**A search for a wanted mean nearest-neighbour distance among crystals that contain strontium**

There are 14 crystals that contain strontium to choose from. The aim is a mean nearest-neighbour distance of 2.3188 Å, within 0.0200 Å. Candidates are calculated one after the other with MACE-MPA-0 in MACE 0.3.16.

The following table gives one known value per candidate, the mean atomic mass.

```
candidate           mean atomic mass (u)
SrGa2Se4 (Cccm)                    77.56
SrCaSn2O6 (Pmm2)                   46.11
Sr2HfPbO6 (C2/m)                   65.69
BaSrH4 (P4/mmm)                    38.16
SrCaScGeO6 (F-43m)                 34.13
Sr2TlAgO4 (P4/mmm)                 68.94
BaSrLaRuO6 (R3)                    56.09
SrTaNO2 (Pmc2_1)                   62.91
SrLa3As3S (P-6m2)                  95.15
Sr2RuSnO6 (P4/mmm)                 49.10
SrMg2FeH8 (P-3m1)                  16.68
BaSrZr2O6 (I-42m)                  50.34
Sr2TiSnO6 (P4/mbm)                 43.78
Ba2SrPb3O9 (Cmmm)                  75.19
```

Among crystals that contain strontium, a higher mean atomic mass mostly goes with a larger mean nearest-neighbour distance. Earlier results show this. We use it to choose the next candidate.

The first candidate is BaSrLaRuO6. Its mean nearest-neighbour distance comes out at 2.1614 Å. The result is too low. The search moves to a higher mean atomic mass. The next candidate is Sr2TlAgO4, at 68.94 u. It yields 2.2600 Å. The last two results define a straight line. That line reaches the target at a mean atomic mass of about 76.60 u. Of the candidates left, SrGa2Se4 is nearest (77.56 u). It yields 2.5623 Å. A linear estimate from the last two results points to a mean atomic mass of about 70.62 u. The closest remaining candidate is Ba2SrPb3O9, with 75.19 u. Its result is 2.3243 Å. This crystal meets the target within the tolerance. No further candidates are needed.